At which biaxial strain in the (001) plane does the density of Hf2Au (I4/mmm) reach 15.206 g/cm³, within 0.010 g/cm³? I answer this with PET-MAD-S 1.6 calculations in UPET. The settings I can compute are limited to -1.5, -0.75, 0, +0.75 and +1.5 %.

Run one, at 0 %: 15.142 g/cm³. My current result is too low, and stretching a crystal usually lowers its density. I therefore chose -0.75 % and obtained 15.213 g/cm³. The value is close enough to 15.206 g/cm³, so I end the search after two runs. Exactly 15.206 g/cm³ would lie at roughly -0.676 %, interpolating between runs.